# Tuning the lattice parameter b of NiB (Cmcm) by pressure

For NiB (Cmcm), the pressure is sought at which the lattice parameter b equals 7.189 Å within a tolerance of 0.003 Å. The lattice parameter b is calculated with LDA using VASP 6.6.1. Calculations are available only at 0, 3, 6, 9 and 12 GPa.

Initially, a run is made at 0 GPa. It returns 7.249 Å.

Pressure usually shortens the lattice parameters, as is known. As the value so far is too high, the search continues with 6 GPa, which produces 7.214 Å.

The last two results, joined by a straight line, point to about 10.3 GPa. The nearest available setting is used, at 9 GPa, and gives 7.198 Å.

A straight line through the two most recent results suggests the target near 10.7 GPa. The closest available setting is at 12 GPa, and there the value is 7.183 Å.

The results for 9 GPa and 12 GPa, two neighbouring settings, enclose the target of 7.189 Å, and no setting between them is available. Neither result is within the tolerance. The closer one is 12 GPa, with 7.183 Å, and a straight-line estimate reaches the target at about 10.8 GPa.